We search among 14 crystals of space group P4mm that contain platinum for one with a net spin moment per atom of 2.2 μB within 0.1 μB, computing one candidate at a time with LDA in SIESTA. A relaxation with PBEsol precedes these calculations and fixes the structures.

For each candidate, the density of states near the Fermi level is known from earlier calculations. The table lists these values.

```json
[
  {"candidate": "FeNi3Pt4", "DOS within 0.2 eV of the Fermi level (states/eV per atom)": 1.281},
  {"candidate": "CoNiPtRu3", "DOS within 0.2 eV of the Fermi level (states/eV per atom)": 1.399},
  {"candidate": "CoNi3Pt4", "DOS within 0.2 eV of the Fermi level (states/eV per atom)": 1.470},
  {"candidate": "Mn5Co3NiPt", "DOS within 0.2 eV of the Fermi level (states/eV per atom)": 0.865},
  {"candidate": "CoNiCu3Pt", "DOS within 0.2 eV of the Fermi level (states/eV per atom)": 1.107},
  {"candidate": "MnNi3Pt4", "DOS within 0.2 eV of the Fermi level (states/eV per atom)": 1.532},
  {"candidate": "Co3NiCu5Pt", "DOS within 0.2 eV of the Fermi level (states/eV per atom)": 1.123},
  {"candidate": "Mn3CoNiPt", "DOS within 0.2 eV of the Fermi level (states/eV per atom)": 0.784},
  {"candidate": "Fe2Co3Pt3", "DOS within 0.2 eV of the Fermi level (states/eV per atom)": 0.891},
  {"candidate": "Ni3PdPt4", "DOS within 0.2 eV of the Fermi level (states/eV per atom)": 1.722},
  {"candidate": "MnFe2Pd5Pt2", "DOS within 0.2 eV of the Fermi level (states/eV per atom)": 1.053},
  {"candidate": "Co3NiPtRu5", "DOS within 0.2 eV of the Fermi level (states/eV per atom)": 1.369},
  {"candidate": "Fe3NiPtIr", "DOS within 0.2 eV of the Fermi level (states/eV per atom)": 1.248},
  {"candidate": "Fe5Co3NiPt", "DOS within 0.2 eV of the Fermi level (states/eV per atom)": 0.933}
]
```

Among crystals of space group P4mm that contain platinum, a higher density of states near the Fermi level has mostly gone together with a smaller net spin moment per atom in earlier results, and the search makes use of this. We begin with CoNiPtRu3 and find 0.2 μB. Since the result is too low, we go to a lower density of states near the Fermi level: Mn3CoNiPt, at 0.784 states/eV per atom, gives 2.2 μB. With its value inside the tolerance around the target of 2.2 μB, this crystal completes the search after two runs.